Aim: find the biaxial strain in the (111) plane at which the in-plane stress of MnTe (zinc blende) reaches 0.39 GPa, within 0.08 GPa. Calculations with PBEsol in GPAW answer this. Runs are possible only at -1.5, -0.75, +0.75 and +1.5 %.

At -0.75 %, the first run gives -0.42 GPa.

The value so far is too low. Since more stretching needs more tensile stress, the next setting is +0.75 %. It gives 0.41 GPa. The target 0.39 GPa is met within the tolerance. The search ends here.